Target: a maximum lasting d-shell moment of 1.91 μB, within 0.09 μB, among 11 crystals that contain manganese. Method: PBEsol+DMFT in w2dynamics, one candidate per run. Before these calculations, the crystal structures had been relaxed with PBEsol. The DMFT results are for the paramagnetic state at 600 K. For each candidate, the table lists the maximum instantaneous d-shell moment obtained in earlier calculations.

| candidate | structure | max. instantaneous moment of a d shell (μB) |
|---|---|---|
| MnRu | CsCl type | 3.3 |
| MnNi | CsCl type | 3.7 |
| MnNi5 | Cmmm | 3.6 |
| Mn12AlGa3 | Im-3m | 2.6 |
| MnCrGe | P6_3/mmc | 2.2 |
| MnPtGe | P6_3/mmc | 3.6 |
| MnGa4 | Im-3m | 2.0 |
| MnFe2Si | Heusler | 3.0 |
| Mn2AlCo4Ge | P4/nmm | 3.5 |
| Mn4Al5Co | P4/mmm | 2.8 |
| Mn2NiS4 | C2/m | 2.2 |

Earlier results for crystals that contain manganese show that those with a larger maximum instantaneous d-shell moment mostly have a larger maximum lasting d-shell moment. This guides the choice of the next candidate.

1. MnNi5 is calculated first, and its maximum lasting d-shell moment is 3.37 μB.
2. Because the last result exceeds the target, Mn12AlGa3 is taken next for its smaller maximum instantaneous d-shell moment of 2.6 μB. Its result is 1.86 μB.

That is within the tolerance, so this is the crystal the search was meant to find.